### Selecting one of the crystals that contain aluminium by its estimated Vickers hardness

A crystal with an estimated Vickers hardness of 12.50 GPa, within 0.30 GPa, is sought among 9 crystals that contain aluminium. One candidate at a time is calculated with PET-OMAD-S+D3(BJ) in UPET. We list the formation energy of the candidates in the table below. The values are taken from earlier calculations.

```
candidate          formation energy (eV/atom)
Al2Ga4PN5 (C2)                          −0.72
Al4AsP3 (Amm2)                          −0.47
Al2GaIn3Sb6 (Cm)                         0.00
Al2BSbAs2 (I-4m2)                        0.10
AlGaIn4P6 (P3m1)                        −0.22
AlGaInN3 (Cm)                           −0.74
AlGaInN3 (P3m1)                         −0.68
GaAlSb2 (I-42d)                         −0.05
AlGaInSbAs2 (C2)                        −0.15
```

Among crystals that contain aluminium, a higher formation energy mostly goes with a lower estimated Vickers hardness. This is known from earlier results. We use it to choose the next candidate.

The search starts with Al2GaIn3Sb6, which gives 3.56 GPa. This result is too low, so the next candidate should have a lower formation energy. It is AlGaInN3 (Cm), with a formation energy of −0.74 eV/atom, and gives 12.24 GPa. The crystal therefore meets the target. No further candidates were examined.